Goal of this workflow: among 12 crystals that contain magnesium, find one whose elastic constant C12 is within 3.00 GPa of 29.35 GPa. The candidates are calculated one at a time in VASP at the PBEsol level.

The table below lists the formation energy of each candidate, taken from earlier calculations.

| candidate | structure | formation energy (eV/atom) |
|---|---|---|
| MgHg4S5 | I-4m2 | -0.4184 |
| Mg2HgTe2Se | I-4m2 | -0.6987 |
| RbMg4As2P | P4/mmm | -0.6342 |
| MgCuSn | half-Heusler | -0.2044 |
| Mg3CuO4 | Pm-3m | -2.2690 |
| MgAuSb | half-Heusler | -0.4506 |
| SrMgS2 | R-3m | -1.7750 |
| Mg4ZnCdO6 | P-3m1 | -2.2666 |
| MgAl2Se4 | I-42m | -0.9342 |
| MgCd3TeSe3 | P3m1 | -0.6267 |
| MgIn2O4 | spinel | -1.9739 |
| BaMg4 | I4/mmm | 0.0176 |

The search draws on a trend seen in earlier results for crystals that contain magnesium: a higher formation energy mostly comes with a lower elastic constant C12. Our first calculation is for SrMgS2, with a result of 42.28 GPa. Above target. Going to a higher formation energy, we calculate MgAl2Se4 (-0.9342 eV/atom) and get 46.10 GPa. This did not go as the rule of thumb suggested: MgAl2Se4 took us further from the target, so there is more to it than the formation energy. We need to come down, so we try MgAuSb, whose formation energy of -0.4506 eV/atom is higher. The calculation gives 67.70 GPa. The result for MgAuSb moved away from the target, against the rule of thumb, so formation energy is clearly not the only thing that matters. We need to come down, so we try MgCuSn, whose formation energy of -0.2044 eV/atom is higher. The calculation gives 47.22 GPa. The last two results, joined by a straight line, point to a formation energy near 0.0104 eV/atom. Running BaMg4, whose formation energy of 0.0176 eV/atom is the nearest among those left, gives 26.92 GPa. This is the crystal we were looking for, and the search ends here.